Selecting a crystal from crystals that contain hafnium by its formation energy

Among 13 crystals that contain hafnium, the workflow searches for one with a formation energy of -1.31 eV/atom within 0.10 eV/atom. The formation energy is obtained from PBEsol calculations in GPAW, one candidate at a time.

The following table gives the mean atomic mass of every candidate, which is known in advance.

| candidate | mean atomic mass (u) |
|---|---|
| HfTaW2Si4 (Pmmm) | 104.9 |
| HfTiCuAs3 (Pmm2) | 85.8 |
| HfCu (WC type) | 121.0 |
| Hf2FePt3 (R-3m) | 166.3 |
| Hf4Si4Te3S (I4mm) | 103.4 |
| HfTiO4 (I4_1md) | 48.4 |
| HfSi2O6 (C222) | 36.7 |
| CeHfO4 (C2/c) | 63.8 |
| Hf2TiVN4 (Cmmm) | 64.0 |
| ZrHfCN (P3m1) | 73.9 |
| HfNb2CN2 (C2/m) | 67.4 |
| Zr3HfN4 (P-6m2) | 63.5 |
| ZrHf2TiSi4 (Pmmm) | 76.1 |

Earlier results for crystals that contain hafnium show that those with a higher mean atomic mass mostly have a higher formation energy. The next candidate is chosen with this in mind.

1. The search begins with HfTiCuAs3, which gives -0.64 eV/atom.
2. The result is above the target. The search therefore moves to a crystal with a lower mean atomic mass, HfNb2CN2 (67.4 u), which gives -1.26 eV/atom.

With this result inside the tolerance, the crystal is identified, and the workflow stops after two runs.